I sought, among 13 tellurium-doped crystals that contain oxygen, a crystal with a gap between filled and empty levels of 3.5 eV within 0.2 eV. The gap between filled and empty levels was computed with r2SCAN in the unnamed plane-wave code, one candidate at a time. The following table summarises the distance to the site's neighbours of each candidate, taken from calculations carried out earlier.

| candidate | crystal structure | defect | mean distance to neighbours (Å) |
|---|---|---|---|
| NiO | R-3m | Te-doped, cell of 28 atoms | 2.3563 |
| SiO2 | I-42d | Te-doped, cell of 24 atoms | 1.9566 |
| MgO | rock salt | Te-doped, cell of 54 atoms | 2.3554 |
| ZnO | zinc blende | Te-doped, cell of 32 atoms | 2.4861 |
| Na3ClO | Pm-3m | Te-doped, cell of 40 atoms | 3.1824 |
| SrTiO3 | I4/mcm | Te-doped, cell of 40 atoms | 2.1011 |
| MgO2 | Pa-3 | Te-doped, cell of 48 atoms | 2.1646 |
| Bi2SeO2 | I4/mmm | Te-doped, cell of 25 atoms | 3.5941 |
| HfO2 | P4_2/nmc | Te-doped, cell of 48 atoms | 2.1503 |
| GeO2 | P3_121 | Te-doped, cell of 27 atoms | 1.9613 |
| WO3 | P4/ncc | Te-doped, cell of 32 atoms | 1.8909 |
| In2O3 | R-3c | Te-doped, cell of 40 atoms | 2.1915 |
| Cd5S4O | I-4m2 | Te-doped, cell of 30 atoms | 2.7684 |

Earlier results for tellurium-doped crystals that contain oxygen show that those with a larger distance to the site's neighbours mostly have a smaller gap between filled and empty levels. I use this to guide the choice of the next candidate. The search starts with Te-doped Bi2SeO2. Its gap between filled and empty levels is 0.7 eV. This is too low, so I turned to a crystal with a smaller distance to the site's neighbours: Te-doped ZnO, whose distance to the site's neighbours is 2.4861 Å. It gives 0.8 eV. Too low. The next choice is therefore Te-doped SiO2, with a smaller distance to the site's neighbours of 1.9566 Å. Its result is 4.5 eV. The straight line through the previous two points meets the target at a distance to the site's neighbours near 2.0997 Å. I chose Te-doped SrTiO3, at 2.1011 Å, as the nearest remaining candidate and found 0.3 eV. On a linear estimate, the target corresponds to a distance to the site's neighbours of about 1.9910 Å. Among the candidates not yet tried, Te-doped GeO2 is closest with 1.9613 Å. Its result is 3.6 eV. The search is over: this is the crystal that meets the target of 3.5 eV.